Target: a volume per atom of 22.176 Å³ ± 0.060 Å³ for RbMnCuS2 (I-4m2). The setting varied is biaxial strain in the (001) plane, and each run is a PBE calculation in VASP. The available settings are limited to -4.5, -3, -1.5 and 0 %.

The first run, at −3 %, gives 21.285 Å³. The value so far is too low. Since stretching a crystal usually gives it more volume, the next run used 0 %, which gave 22.136 Å³. This is within the tolerance of the target, so the search ends here.